For ScAlIn2O6 (R3), the pressure is sought at which the lattice parameter a equals 5.184 Å to within 0.005 Å. The lattice parameter a is calculated with PBEsol using GPAW. It should be recorded that runs were possible at 0, 5, 10 and 15 GPa and at no other settings.

At 0 GPa, the result was 5.276 Å. Given that pressure usually shortens the lattice parameters, a value that is too high indicates on which side the next setting should lie. Accordingly, 10 GPa was chosen and gave 5.210 Å. The last two results, joined by a straight line, indicate roughly 13.9 GPa. At 15 GPa, the closest setting, the result was 5.183 Å. The target is thus met within the tolerance, and the search concludes.

The table below records each of these runs in the sequence in which it was performed.

```
pressure (GPa)  a (Å)
0               5.276
10              5.210
15              5.183
```